We look for the pressure that brings the mean nearest-neighbour distance of Al2Ga (I4/mmm) to 2.8230 Å within 0.0060 Å, using PBEsol in GPAW. The set of possible settings consists of 0, 2.5, 5 and 7.5 GPa and nothing in between.

We start at 0 GPa and obtain 2.8393 Å.

The current result is too high. We use the fact that pressure usually brings the atoms closer together and choose 2.5 GPa as the next setting. This run gives 2.8102 Å.

The target 2.8230 Å lies between the results for 0 GPa and 2.5 GPa, which are neighbouring settings, but neither result falls within the tolerance. The closest is 2.5 GPa, with 2.8102 Å. A straight line between the two results reaches the target at about 1.4 GPa.